**An electron affinity target and a screen of films with (11-20) faces**

Here the task is to pick, out of 9 films with (11-20) faces, one whose electron affinity is 4.32 eV, within 0.05 eV. Each candidate is run separately with LDA in CP2K. All calculations start from structures already relaxed with r2SCAN.

The table below lists the band gap of each candidate, as known from earlier calculations.

| candidate | crystal structure | film | band gap (eV) |
|---|---|---|---|
| MgTe(11-20) | wurtzite | 9.1 Å | 2.577 |
| ScTlS2(11-20) | P6_3/mmc | 3.7 Å | 2.422 |
| MgCdSe2(11-20) | R-3m | 7.9 Å | 0.389 |
| ScGa3C3(11-20) | P-6m2 | 6.9 Å | 0.301 |
| Al2In3As5(11-20) | R3m | 6.3 Å | 0.479 |
| AlGaAsP(11-20) | P3m1 | 3.9 Å | 1.907 |
| ZnGeN2(11-20) | R3m | 9.6 Å | 0.335 |
| ZnS(11-20) | R3m | 3.8 Å | 3.026 |
| AlGa2As3(11-20) | P3m1 | 10.0 Å | 0.783 |

Earlier results for films with (11-20) faces show that those with a larger band gap mostly have a smaller electron affinity, which helps guide the choice. For MgTe(11-20), the first candidate, the calculation gives 3.61 eV. To bring the value up, AlGa2As3(11-20) is next, as its band gap is smaller (0.783 eV). The result is 4.33 eV. This crystal matches 4.32 eV within tolerance, which ends the search.